## Searching crystals of space group R3m for a given volume per atom

The goal is to find, among 15 crystals of space group R3m, a crystal whose volume per atom is 20.352 Å³ to within 0.900 Å³. The volume per atom was computed with PBE in VASP 6.6.1, candidate by candidate. These are the candidates, along with their mean atomic mass, which is already known:

```
candidate      mean atomic mass (u)
ZnPbS2                           84
Mg4CdTe5                         85
MgScGaO4                         29
CdHgSeS                         106
LiFe3Co3Si3Ge                    46
Pb4TeSeS2                       137
Mg3GaAu3Sb                      107
TaNb2VC4                         58
TiNbSiC                          45
Cd5Hg3Se4S4                     100
Hf3Ta2Nb2N7                      84
Ni2Hg3P10                        69
Rb4MoSeS3                        68
Cu4SnAs10                        75
Mg2Zn2HgO5                       46
```

Among crystals of space group R3m, the earlier data show mean atomic mass and volume per atom mostly rising together: a higher mean atomic mass usually means a larger volume per atom. The choice of candidates follows that.

Hf3Ta2Nb2N7 comes first, at 11.164 Å³.

The value falls short, so the search moves to a higher mean atomic mass. Mg3GaAu3Sb, with 107 u, comes out at 20.803 Å³.

This crystal fits 20.352 Å³, which means the search is over after two runs.